Goal of this workflow: a volume per atom of 12.154 Å³ (within 0.020 Å³) for Na2Sb4O11 (R-3c), reached by adjusting the biaxial strain in the (10-10) plane. Each run is a PBEsol calculation in Quantum ESPRESSO. Only the following settings are available for runs: -1, 0, +1 and +2 %.

To begin, we calculate at 0 %. The result is 12.005 Å³. We know that stretching a crystal usually gives it more volume. With the current value too low, the workflow steps to +2 % and obtains 12.287 Å³. From the last two runs, a linear estimate lands at about +1.1 %. The closest setting we have is +1 %. There the value is 12.141 Å³. This meets the target within the tolerance. The search took three runs in total.